## Biaxial strain in the (111) plane needed for a chosen mean nearest-neighbour distance in ScN (rock salt)

Which biaxial strain in the (111) plane brings the mean nearest-neighbour distance of ScN (rock salt) to 2.247 Å within 0.002 Å? Runs with PBEsol in SIESTA answer this. We can only run the calculations at 0, +1, +2 and +3 %.

Starting at 0 % yields 2.236 Å.

So far the result is too low. We know that stretching a crystal usually moves its atoms apart. This points to +1 %, which gives 2.247 Å. That is close enough to 2.247 Å. The search stops after two runs.